The task: find the biaxial strain in the (110) plane at which LiCl (rock salt) has a volume per atom of 16.303 Å³, give or take 0.070 Å³. Calculations with r2SCAN, run in VASP 6.6.1, will answer it. For this question, the allowed settings are -3, -1.5, 0, +1.5 and +3 %. A run at any other setting is not possible.

As a first run, we take 0 %. This gives 16.496 Å³.

So far the value is too high. Since stretching a crystal usually gives it more volume, the next setting should lie on the side this points to, so we try −1.5 %. It gives 16.137 Å³. The search ends without a match. The target of 16.303 Å³ lies between the results for −1.5 % and 0 %, which are neighbouring settings, but neither result is within the tolerance. The closer one is −1.5 %, with 16.137 Å³. A straight line between the two results reaches the target at about −0.8 %.